In this part we want to find which of 15 crystals of the NiAs type has a volume per atom of 15.27 Å³, within 0.50 Å³. The volume per atom is calculated for one candidate at a time with PBEsol in the unnamed code.

The known mean atomic mass values of the candidates are these:

```
candidate	mean atomic mass (u)
IrO	104.1
BiRh	155.9
TiO	31.9
KI	83.0
HfSi	103.3
NiGe	65.7
SnPt	156.9
SiN	21.0
TiTe	87.7
CuO	39.8
SrO	51.8
SnAu	157.8
WS	108.0
WSe	131.4
GaN	41.9
```

To pick candidates, we used a trend from earlier results for crystals of the NiAs type. There, a higher mean atomic mass mostly comes with a larger volume per atom.

The first candidate is BiRh, and its volume per atom comes out as 20.63 Å³. This is too high, so next we tried a crystal with a lower mean atomic mass: WSe, whose mean atomic mass is 131.4 u. It gives 15.93 Å³. The result is too high. WS, with a mean atomic mass of 108.0 u, is a candidate with a lower mean atomic mass, and it gives 14.08 Å³. In the end the search came up empty. To hit 15.27 Å³, we would need a crystal whose mean atomic mass is between 108.0 u and 131.4 u, going by the trend in our results and the rule we followed. There is no untried candidate in that range, so we stopped after three runs. The closest value we saw was 15.93 Å³, for WSe.